Tuning the minimum direct gap of Mg7SiN6 (Ibam) by biaxial strain in the (001) plane

We want the biaxial strain in the (001) plane at which Mg7SiN6 (Ibam) has a minimum direct gap of 1.84 eV, to within 0.01 eV. The runs below use PBE in Quantum ESPRESSO 7.5. Only the settings -1.6, -0.8, 0, +0.8 and +1.6 % can be used here, so any value in between has to be judged from these runs.

The first run, at 0 %, gives 1.75 eV.

Too low. One run is not enough to know which way to go, so the next run is at +0.8 %. It gives 1.70 eV.

Drawing a straight line through the last two results, the target falls at about -1.44 %. The nearest setting we can use is -1.6 %. It gives 1.84 eV.

That meets the target within the tolerance, which ends the search after three runs.